The goal is an ionisation energy of 6.61 eV for BN (zinc blende), with a tolerance of 0.01 eV, and the setting we vary is the thickness of a film with (110) faces. Each run is a PBEsol calculation in GPAW 26.7.0. Runs exist for 5.1, 7.6, 10.2 and 12.7 Å. Those are the only settings we can pick from.

Starting at 10.2 Å, the result is 6.67 eV. That's too high, but one run doesn't tell us which way to go, so we try 7.6 Å next. It gives 6.61 eV. So the result falls within the tolerance, and the search is finished after two runs.